**Matching a wanted Drude plasma energy within crystals of space group R-3m**

The aim is to find, among 9 crystals of space group R-3m, a crystal with a Drude plasma energy of 8.750 eV, accepted within 0.200 eV. Each candidate is calculated separately with LDA, using VASP.

The following table gives the volume per atom of the candidates, as obtained in earlier calculations.

```
candidate  volume per atom (Å³)
AlCu                       13.0
CuPt                       13.1
NiIr                       12.3
NiCu                       10.4
IrRu                       13.5
PtIr                       14.4
TiVC2                       9.1
RhIr                       13.6
HfTiC2                     10.9
```

For crystals of space group R-3m, earlier results indicate that the Drude plasma energy is mostly higher where the volume per atom is larger. The search uses this to decide which candidate to try.

1. For the first candidate, NiIr, the calculation gives 7.667 eV.
2. Since the value is too low, a candidate with a larger volume per atom is chosen next. This is CuPt, whose volume per atom is 13.1 Å³, and its result is 7.198 eV.
3. The value for CuPt went in the wrong direction, despite what the volume per atom suggested. The volume per atom alone does not fix the result, so the search carries on. To bring the value up, the next candidate should have a larger volume per atom. The choice is PtIr, at 14.4 Å³, which gives 8.643 eV.

That meets the target of 8.750 eV within the tolerance, and the search stops after three runs.